Sought among 12 crystals that contain tin: an effective hole mass of 0.61 mₑ, within 0.10 mₑ. Candidates are calculated one at a time with LAK in VASP 6.6.1. Structures were relaxed beforehand with PBE.

Known band gaps of the candidates, taken from earlier calculations, are listed below.

| candidate | structure | band gap (eV) |
|---|---|---|
| SnSiO4 | C222_1 | 3.5 |
| Ge2Sn2Te3Se | Cm | 0.4 |
| BaTiSnPbO6 | Aem2 | 3.4 |
| CsKSn2I6 | P4/mmm | 0.7 |
| Si6GeSnC8 | Cm | 1.6 |
| TiSnPb2O6 | R3m | 3.1 |
| Hf3SnPb2O9 | P4/mmm | 2.8 |
| GeSnO4 | Pmn2_1 | 1.6 |
| GeSnO3 | Amm2 | 1.7 |
| SiGe2SnO8 | C2 | 3.5 |
| Cu4SnAs10 | R3m | 0.3 |
| SnSiO4 | C2 | 3.1 |

Earlier results for crystals that contain tin show that a larger band gap mostly goes with a larger effective hole mass. This guides the choice of candidates.

Candidate 1 is BaTiSnPbO6, with an effective hole mass of 1.27 mₑ. Above the target, so a smaller band gap is tried next. Hf3SnPb2O9, at 2.8 eV, gives 0.55 mₑ. This crystal is the one looked for, and the search ends here.